We look for the biaxial strain in the (001) plane that brings the band gap of Ta2O5 (Pmmn) to 2.61 eV, with a tolerance of 0.01 eV, using r2SCAN calculations in VASP. The crystal structures had been relaxed with PBEsol before these calculations were carried out. The runs are restricted to 0, +0.75, +1.5 and +2.25 %, and no other settings can be used.

The first calculation is made at 0 % and gives 2.75 eV. At the extreme setting the value is too high. With no setting further out to try, the search has to continue on the opposite side, and +1.5 % is the next candidate. Its result is 2.61 eV. This result is close enough to the target, so no further runs are needed.